### Tuning the mean nearest-neighbour distance of Nb2CN (C2/m) by biaxial strain in the (001) plane

The task is to find the biaxial strain in the (001) plane at which the mean nearest-neighbour distance of Nb2CN (C2/m) reaches 2.160 Å, within 0.003 Å. This is determined by calculations with PET-OMat-S in UPET 0.3.1. Permitted settings for the runs: -4.5, -3, -1.5 and 0 %.

A first calculation at 0 % yields 2.195 Å. The current result is too high. Since stretching a crystal usually moves its atoms apart, the next run uses -1.5 %, on the side this indicates. It gives 2.179 Å. A linear estimate from the last two points puts the target near -3.3 %. The run at -3 %, the closest available setting, gives 2.160 Å. This is within the tolerance, and the search ends.